At what strain along [111] under uniaxial stress does the mean nearest-neighbour distance of C (diamond) come to 1.5175 Å, within 0.0020 Å? Calculations with PBEsol+D3(BJ) in GPAW will settle this. The calculations are limited to a fixed set of settings, namely -2.4, -1.2, 0, +1.2 and +2.4 %, and no values in between are available.

A first run at +2.4 % yields 1.5366 Å. The value so far is too high. Since stretching a crystal usually moves its atoms apart, the next setting should lie on the side this indicates, and so we take 0 %, which gives 1.5334 Å. That moved toward the target without reaching it. The next run is further on, at -1.2 %, and gives 1.5171 Å. This is within the tolerance, and the search is complete after three runs.